Finding the biaxial strain in the (0001) plane that gives GaBAs2 (R3m) a wanted density

Using MACE-MPA-0+D3(BJ) in MACE, the density of GaBAs2 (R3m) is calculated at several values of the biaxial strain in the (0001) plane until it comes to 5.330 g/cm³, within 0.008 g/cm³. The calculations are limited to -2.25, -1.5, -0.75 and 0 %, and no other settings are possible.

Run 1 is at −1.5 %. It gives 5.388 g/cm³.

So far the result is too high. From physics we know that stretching a crystal usually lowers its density. Following that, the next run is at −0.75 %, which gives 5.333 g/cm³. That is close enough to the target 5.330 g/cm³, and the search ends after two runs.